Candidates from crystals that contain calcium with a target effective hole mass

Among 15 crystals that contain calcium, an effective hole mass of 1.38 mₑ (tolerance 0.04 mₑ) is sought. Each candidate is calculated in turn with PBE using VASP 6.6.1. The table lists the band gap of every candidate, taken from earlier calculations.

\begin{tabular}{lr}
\hline
candidate & band gap (eV) \\
\hline
SrCaZrHfO6 (I-4) & 3.95 \\
Ca2Zr2SO5 (Pmn2\_1) & 2.72 \\
CaSc2ZrO6 (R32) & 3.15 \\
CaTi2PbO6 (I4mm) & 2.09 \\
Sr3CaNb2O9 (P-3m1) & 2.94 \\
CsRbCa2Y2Te6 (Amm2) & 1.43 \\
BaCaHf2O6 (P4mm) & 3.44 \\
CaAl4PbS8 (P422) & 3.18 \\
CaYGaO4 (I4mm) & 3.78 \\
CaMg2N2 (P-3m1) & 2.01 \\
CaTiO3 (Amm2) & 2.34 \\
Ca2Ta2O7 (Fd-3m) & 2.31 \\
CaZnCdS3 (P3m1) & 1.52 \\
Ca2NiWO6 (I4/m) & 0.72 \\
Ca2TiPbO6 (Amm2) & 0.65 \\
\hline
\end{tabular}

Earlier results for crystals that contain calcium show that those with a larger band gap mostly have a larger effective hole mass. This guides the choice.

First calculated: CaZnCdS3, at 0.68 mₑ. This is too low, so the next candidate has a larger band gap: CaAl4PbS8, with 3.18 eV. It gives 1.35 mₑ. This is the crystal sought, and the search ends.